This section finds the biaxial strain in the (10-10) plane giving SrAuBi (P6_3/mmc) a strain normal to the plane of -0.6 %, within 0.1 %, using PBE calculations in GPAW. The permitted settings are -1, -0.5, +0.5 and +1 %. No other values can be requested.

The first run, at -0.5 %, gives 0.3 %. +1 % is chosen next. The value so far is too high, and a crystal that is stretched in a plane usually gets thinner across it. The run with +1 % gives -0.7 %. The result matches -0.6 % within the tolerance. The search ends after two runs.